For LaMg (CsCl type), we need the biaxial strain in the (110) plane at which its density comes to 4.28 g/cm³ within 0.01 g/cm³. We find it with PBE runs in VASP. Only the settings -1, -0.5, 0, +0.5 and +1 % are available for runs.

Starting at 0 %, the calculation yields 4.35 g/cm³. So far the result is too high. Given that stretching a crystal usually lowers its density, +0.5 % is the natural next step, and it gives 4.31 g/cm³. A straight line through the last two runs reaches the target at about +0.87 %. The nearest available setting is +1 %, which gives 4.28 g/cm³. Since this falls within the tolerance, no further run is needed.